**A search among crystals of space group R3m for a chosen maximum zone-centre phonon frequency without LO shift**

I sought, among 13 crystals of space group R3m, a crystal with a maximum zone-centre phonon frequency without LO shift of 855.5 cm⁻¹ within 20.0 cm⁻¹. The maximum zone-centre phonon frequency without LO shift was computed with PBEsol in GPAW, one candidate at a time. Earlier calculations provide the mean nearest-neighbour distance of every candidate, and I collect them here.

| candidate | mean nearest-neighbour distance (Å) |
|---|---|
| K2TeBr3Cl3 | 2.83 |
| TlBAsP | 2.15 |
| Rb2TeBr3Cl3 | 2.84 |
| Al2SbAs | 2.52 |
| Cs2TeBr3Cl3 | 2.87 |
| AgAsO3 | 1.82 |
| Cu2IBr | 2.47 |
| Al2BiAs | 2.54 |
| MgZnSe2 | 2.47 |
| TaVC2 | 1.98 |
| BaSrHf2O6 | 2.24 |
| Mg2AsI | 2.61 |
| ZnAlSbTe | 2.62 |

Among crystals of space group R3m, a larger mean nearest-neighbour distance has mostly gone together with a lower maximum zone-centre phonon frequency without LO shift in earlier results, and I let this guide my choice.

For Cs2TeBr3Cl3, the first candidate, I obtain 253.7 cm⁻¹.

As the value is too low, I went on to TaVC2, whose mean nearest-neighbour distance of 1.98 Å is smaller. The calculation gives 663.4 cm⁻¹.

Too low. The next choice is therefore AgAsO3, with a smaller mean nearest-neighbour distance of 1.82 Å. Its result is 872.4 cm⁻¹.

I stop here, since this crystal meets the target of 855.5 cm⁻¹.